**Search over biaxial strain in the (001) plane for a chosen maximum zone-centre phonon frequency without LO shift of Cr2CdS4 (spinel)**

Which biaxial strain in the (001) plane brings the maximum zone-centre phonon frequency without LO shift of Cr2CdS4 (spinel) to 365.09 cm⁻¹, give or take 0.40 cm⁻¹? The answer comes from PBE calculations in the unnamed plane-wave code. The data set covers -1, -0.5, 0, +0.5 and +1 % and no intermediate settings.

At 0 %, the starting run gives 366.88 cm⁻¹. This is too high, and one run does not show which way to go, so a second run follows at +0.5 %. It gives 364.82 cm⁻¹. Since this lies within the tolerance of the target, no further runs are needed.